Aim: among 13 crystals of three elements, find one with a band gap of 2.087 eV (tolerance 0.100 eV). Each candidate is calculated in turn with B3LYP, using the unnamed plane-wave code. Geometries: taken from a prior relaxation with PBEsol.

Known mean atomic mass for all candidates:

| candidate | structure | mean atomic mass (u) |
|---|---|---|
| CaTiO3 | I4/mcm | 27 |
| HfGe2N4 | Cc | 54 |
| SrTiO3 | I4/mcm | 37 |
| NbInS4 | I-4 | 56 |
| ZnSnO2 | P3m1 | 54 |
| TiSi3O8 | Cmmm | 22 |
| ScGaN2 | R-3m | 36 |
| BaTiO3 | cubic perovskite | 47 |
| NbAsS4 | I-4 | 49 |
| W2MoO9 | Cmmm | 51 |
| Zn3PbS4 | P3m1 | 66 |
| ScAlN2 | C2/m | 25 |
| TaNbN2 | Cm | 75 |

Guide for the search: among crystals of three elements, the mean atomic mass and the band gap have mostly moved in opposite directions in earlier results, a higher mean atomic mass going with a smaller band gap.

The first crystal calculated is BaTiO3, giving 3.564 eV. That is above the target. Moved to a higher mean atomic mass with Zn3PbS4, at 66 u. Result: 1.885 eV. The value is too low, so the next pick has a lower mean atomic mass. NbInS4, with 56 u, gives 2.139 eV. Match found: this is the crystal that was looked for. Search closed.